For TiVGe2 (Pmm2), which share of Ge replaced by Si gives a lattice parameter a of 2.8804 Å? Within 0.0050 Å is close enough. Calculations with PBEsol in GPAW 26.7.0 will tell. Only a fixed set of settings is allowed: 0, 25, 50, 75 and 100 %.

A first calculation at 0 % gives 2.9049 Å.

The first setting was the outermost one available. Its value was too high. So the remaining choices all lie on one side. We try 25 % next and obtain 2.8796 Å.

This is within the tolerance, so the search ends.

To hit 2.8804 Å exactly, one would need about 24.2 %, by interpolation between the runs.